For MgAgSb (half-Heusler), the share of Sb replaced by Bi was sought at which the bulk modulus equalled 58.6 GPa to within 0.4 GPa. All runs used PET-OMAD-S in UPET. Runs were possible only at 0, 25, 50, 75 and 100 %.

The starting point was 100 %. The result was 53.0 GPa.

The initial setting was at one end of the range, and the result was too low. All remaining candidates lay on one side of it. The next run used 50 % and gave 58.9 GPa.

This was within the tolerance, and the search ended after two runs.